Finding the strain along [001] under uniaxial stress at which Zn5Te4Se (Cm) reaches a target density

Using SIESTA with LDA, runs at several settings were made to find the strain along [001] under uniaxial stress at which the density of Zn5Te4Se (Cm) is 5.659 g/cm³, within 0.004 g/cm³. Only the settings 0, +1, +2 and +3 % were available for the runs.

The first run, at 0 %, gives 5.714 g/cm³.

It is known that stretching a crystal usually lowers its density. As the current value was too high, this pointed towards +2 %, and that run returned 5.660 g/cm³.

This is close enough to the target of 5.659 g/cm³, so the search ended after two runs.